The question is at which share of Ge replaced by Si the lattice parameter c of Ge3Sn3N8 (Imm2) equals 8.478 Å, to within 0.010 Å. It is answered by r2SCAN calculations carried out in the unnamed code. Runs are available only at the following settings: 0, 33.3, 66.7 and 100 %.

Run 1, at 33.3 %: 8.554 Å. Since the value exceeds the target and a single point gives no slope, a run at 66.7 % follows. Result: 8.473 Å. This is within the tolerance, and the search ends. An interpolated estimate for reaching exactly 8.478 Å is 64.6 %.